This entry records a search among 10 films with (10-10) faces for one with a work function of 5.0 eV, within 0.1 eV. Candidates are calculated one after another with r2SCAN, using VASP 6.6.1. For reference, the table below lists the mean nearest-neighbour distance of every candidate from previous calculations.

```
candidate       crystal structure    film  mean nearest-neighbour distance (Å)
ZnGeN2(10-10)                R-3m   4.3 Å                                1.929
Ta2C(10-10)             CdI2 type  13.4 Å                                2.162
Sr(10-10)                     hcp  10.8 Å                                4.222
MgZn2(10-10)             P6_3/mmc   8.9 Å                                2.686
KSnAs(10-10)               P6_3mc  14.2 Å                                2.892
PtSn(10-10)             NiAs type   3.6 Å                                2.653
Mg2Sc(10-10)             P6_3/mmc   8.3 Å                                3.159
ZrAl2(10-10)             P6_3/mmc   9.1 Å                                2.740
Sc2Al(10-10)             P6_3/mmc  12.6 Å                                2.881
MgGaAu2(10-10)           P6_3/mmc  11.4 Å                                2.639
```

For films with (10-10) faces, previous results suggest that the work function is mostly smaller when the mean nearest-neighbour distance is larger, and the candidates are chosen with this in mind. The first calculation, for Ta2C(10-10), gives a work function of 3.7 eV. The value is below the target. The next candidate has a smaller mean nearest-neighbour distance: ZnGeN2(10-10), at 1.929 Å, which gives 5.0 eV. With this result the crystal sought has been found, and the search ends.